At what shear strain between [010] and [100] does the mean nearest-neighbour distance of Cu3Sn (Pmmn) come to 2.631 Å, within 0.001 Å? Calculations with optPBE-vdW in VASP answer this. The available settings are limited to 0, +1.5, +3 and +4.5 %.

At 0 %, the first calculation yields 2.646 Å. The first run already used a setting at one end of the range, and its result came out too high. That leaves only the settings on one side, so the next run uses +1.5 %, which gives 2.643 Å.

We are heading in the right direction, just not far enough yet. At +4.5 % the result is 2.631 Å. This is close enough to the target, and no further runs are needed.